Finding the share of Ir replaced by Rh that gives Ir (fcc) a chosen bulk modulus

At what share of Ir replaced by Rh does the bulk modulus of Ir (fcc) reach 369.17 GPa, to within 5.00 GPa? We answer this with calculations using PBEsol in Quantum ESPRESSO. We can carry out runs at 0, 25, 50, 75 and 100 % and at no other settings.

Starting at 50 %, we find 344.38 GPa. We are below the target, and one run cannot show the way. A second run, at 25 %, gives 366.46 GPa. This is within the tolerance, and the search ends here after two runs.